Goal of this workflow: a lattice parameter a of 8.46 Å (within 0.02 Å) for KInTe2 (I4/mcm), reached by adjusting the share of K replaced by Na. Each run is an r2SCAN calculation in VASP. Calculations are possible at 0, 25, 50, 75 and 100 %, and at no other settings.

We start at 25 % and get 8.64 Å.
That is too high, and one run does not tell us which way to go, so we try 50 % next. It gives 8.56 Å.
From the last two runs, a linear estimate lands at about 81 %. The closest setting we have is 75 %. There the value is 8.47 Å.
This is within the tolerance of the target, so the search stops here.